**Selecting from crystals that contain sodium by maximum zone-centre phonon frequency without LO shift**

The question is which of 11 crystals that contain sodium reaches a maximum zone-centre phonon frequency without LO shift of 270 cm⁻¹, with a tolerance of 20 cm⁻¹. PET-OMat-S calculations in UPET 0.3.1 test one candidate at a time.

Each candidate's mean nearest-neighbour distance is known from earlier calculations and appears in the following table.

```json
[
  {"candidate": "Na5YSe2S2", "structure": "P2_1", "mean nearest-neighbour distance (Å)": 2.76},
  {"candidate": "Na4Zn2CS2", "structure": "P4/mmm", "mean nearest-neighbour distance (Å)": 2.57},
  {"candidate": "Na2NiAs2", "structure": "Cmcm", "mean nearest-neighbour distance (Å)": 2.65},
  {"candidate": "NaAl2AgTe4", "structure": "I-4", "mean nearest-neighbour distance (Å)": 2.72},
  {"candidate": "NaHO", "structure": "Cmcm", "mean nearest-neighbour distance (Å)": 1.43},
  {"candidate": "NaLi2CuMoSe4", "structure": "P-42m", "mean nearest-neighbour distance (Å)": 2.53},
  {"candidate": "Na5LiS6", "structure": "Amm2", "mean nearest-neighbour distance (Å)": 2.49},
  {"candidate": "RbNaGeAs2", "structure": "Ima2", "mean nearest-neighbour distance (Å)": 2.78},
  {"candidate": "NaF", "structure": "rock salt", "mean nearest-neighbour distance (Å)": 2.35},
  {"candidate": "Na2TiMoO6", "structure": "Pmm2", "mean nearest-neighbour distance (Å)": 1.94},
  {"candidate": "Na2AgN", "structure": "P4/mmm", "mean nearest-neighbour distance (Å)": 2.24}
]
```

Earlier results for crystals that contain sodium link mean nearest-neighbour distance and maximum zone-centre phonon frequency without LO shift: where the mean nearest-neighbour distance is larger, the maximum zone-centre phonon frequency without LO shift is mostly lower. This rule guides the search.

The first calculation, for NaAl2AgTe4, gives 307 cm⁻¹. That is too high, so a crystal with a larger mean nearest-neighbour distance comes next: Na5YSe2S2, with 2.76 Å. It gives 301 cm⁻¹. Since the value is too high, RbNaGeAs2 follows, with its larger mean nearest-neighbour distance of 2.78 Å. The result is 257 cm⁻¹. Its result matches the target of 270 cm⁻¹ within the tolerance, and the search stops after three runs.